Finding the biaxial strain in the (001) plane for a target density in Ge3SnTe4 (Cm)

At which biaxial strain in the (001) plane does the density of Ge3SnTe4 (Cm) come to 6.359 g/cm³, within 0.010 g/cm³? This is answered with calculations in GPAW 26.7.0, using PBEsol. Runs can be carried out at -1.2, 0, +1.2 and +2.4 % and at no other settings.

The search starts at 0 %. The result is 6.455 g/cm³. The last value was too high. It is known that stretching a crystal usually lowers its density. We therefore try +2.4 %. With this setting the result is 6.277 g/cm³.

By a linear estimate, the target lies at about +1.3 %. We take the nearest available setting, +1.2 %. The result is 6.365 g/cm³. That meets the target of 6.359 g/cm³. No further runs are needed.